We search among 9 crystals that contain boron for one whose band gap equals 1.291 eV to within 0.090 eV. Each candidate is calculated in turn, using LDA in ABINIT. Before these calculations, the crystal structures had been relaxed with a different method, namely PBE+D3(BJ). Below, the candidates are listed together with their mean atomic mass, which is already known.

| candidate | mean atomic mass (u) |
|---|---|
| AlB3N4 (Imm2) | 14.43 |
| AlB3PN3 (P3m1) | 16.55 |
| AlBN2 (P-3m1) | 16.45 |
| AlBAs2 (P-3m1) | 46.91 |
| ScBP2 (P-3m1) | 29.43 |
| ScB5N6 (R32) | 15.25 |
| AlBP2 (P-3m1) | 24.93 |
| Al2B2AsPN2 (P-6m2) | 26.19 |
| GaBP2 (R3m) | 35.62 |

Earlier results for crystals that contain boron show that those with a higher mean atomic mass mostly have a smaller band gap. This trend guides the choice of which candidate to try next. For the first candidate, AlBN2, the band gap is found to be 2.068 eV. Being above the target, the result points toward a higher mean atomic mass, so we calculate AlBP2 (24.93 u) and find 0.000 eV. The linear estimate based on the two most recent results is a mean atomic mass of about 19.64 u. AlB3PN3 (P3m1) comes closest among the remaining crystals, at 16.55 u, and gives 0.000 eV. At this point the search comes to an end without finding the crystal it was after. Both the guiding rule and the earlier results indicate a mean atomic mass between 16.45 u and 16.55 u, but among the candidates not yet tried there is none whose mean atomic mass lies between these bounds. The closest of the computed values was that of AlBN2, namely 2.068 eV.